### Tuning the uniaxial stress of HfWO4 (P4/mmm) by varying the strain along [001] under uniaxial stress

This search looked for the strain along [001] under uniaxial stress that gave HfWO4 (P4/mmm) a uniaxial stress of −7.8 GPa, within 0.8 GPa. The uniaxial stress was calculated with PBEsol, using Quantum ESPRESSO 7.5. Runs were possible only at the settings -1.5, -0.75, +0.75 and +1.5 %, so the calculations were limited to these values.

A first run was made at +0.75 %. It gave 3.7 GPa. At this point the value was too high. From physics, more stretching needs more tensile stress. Following this, −0.75 % was run next and gave −3.9 GPa. The last two runs, joined by a straight line, pointed to about −1.52 %. Since the nearest available setting was −1.5 %, the run was made there. It gave −8.1 GPa. Since this lay within the tolerance, no further runs were needed, and three runs had been made in total.

All the runs described above are listed in the table below, in the order in which they were carried out.

```
strain (%)  uniaxial stress (GPa)
0.75                          3.7
−0.75                        −3.9
−1.5                         −8.1
```